We look for the pressure that brings the static permittivity of YInN2 (R-3m) to 36.26, with a tolerance of 0.20. The calculations use PBEsol as implemented in VASP. We can run calculations at 0, 1.5, 3 and 4.5 GPa, and at no other settings.

A first calculation at 1.5 GPa yields 35.03.

The value is below the target. One run alone cannot tell us the direction, so we try 3 GPa next and obtain 33.87.

A linear estimate from the last two results puts the target near -0.1 GPa. We therefore run at 0 GPa, the closest available setting, and obtain 36.34.

The result falls within the tolerance, which completes the search in three runs.